# Target density: candidates among crystals of three elements

Which of 13 crystals of three elements has a density of 6.70 g/cm³, within 0.20 g/cm³? We calculate the density one candidate at a time with PBE in SIESTA 5.4.2.

The following table gives the known mean atomic mass for all candidates.

```
candidate     structure  mean atomic mass (u)
BaPtSb            P-6m2                151.39
AlInAs2           P-4m2                 72.91
VCo3Si8            Cmmm                 37.70
K2TeCl6           Fm-3m                 46.50
ZrHf2C3          P2_1/m                 80.71
ScPdSb     half-Heusler                 91.05
SrPtSb            P-6m2                134.82
KLuS2              R-3m                 69.55
TaNbP2             Imm2                 83.95
LuYO3              P3m1                 62.37
In2SbAs            R-3m                106.58
Fe3Pd2Pt         P4/mmm                 95.91
Ga2SbAs            P3m1                 84.03
```

Among crystals of three elements, a higher mean atomic mass has mostly gone with a higher density in earlier results, and the search uses this as a guide.

We begin with Ga2SbAs, which gives 5.09 g/cm³. To raise the value, the next candidate has a higher mean atomic mass. This is In2SbAs at 106.58 u, giving 6.59 g/cm³. This crystal falls within the tolerance and is therefore the match. The search took two runs.